Calculations with PBEsol in VASP seek the pressure at which the maximum atomic spin moment of SrRuO3 (cubic perovskite) equals 1.07 μB, within 0.02 μB. The possible settings are 0, 3, 6 and 12 GPa. Values between them were not calculated.

The first run is made at 6 GPa. The result is 0.81 μB. The value is below the target. The direction is not yet known, so a second run follows at 12 GPa. The result is 0.64 μB. The last two runs define a straight line. It meets the target at about -3.2 GPa. The next run is at 0 GPa, the nearest setting. The result is 1.07 μB. The result lies within the tolerance. No further runs were needed.